Finding the right strain along [1-100] under uniaxial stress for a chosen band gap in InSe (R3m)

We look for the strain along [1-100] under uniaxial stress that gives InSe (R3m) a band gap of 1.745 eV, within 0.010 eV. Each run is an evGW@r2SCAN calculation in VASP. The atom positions and cell shapes come from an earlier relaxation with HSE06+D3. Runs were possible at a fixed set of settings only. These were -3, -2, -1 and 0 %.

The first run is at 0 %. It gives 1.552 eV.

The first run sat at one end of the range of settings, and its value was too low. That leaves only settings on one side. The next run uses -1 %. It gives 1.624 eV.

A linear estimate from the last two results points to about -2.7 %. We run the closest setting, -3 %, and get 1.746 eV.

That meets the target of 1.745 eV, so the search is over.